The question addressed is at which biaxial strain in the (0001) plane the minimum direct gap of CaLiGaAs2 (P3m1) comes to 1.128 eV, within 0.020 eV. It is answered with r2SCAN0 calculations in VASP. All structures had previously been relaxed using PBEsol. Runs are possible only at the following settings: -3.6, -2.4, -1.2 and 0 %.

At −2.4 %, a value of 1.443 eV is obtained in the first run. A second run at −1.2 % is needed, because the first value is too high and one run gives no direction. It yields 1.294 eV.

By linear estimate, the target should be reached at about +0.1 %. The next run is therefore made at 0 %, which gives 1.141 eV. This is within the tolerance, and the search ends after three runs.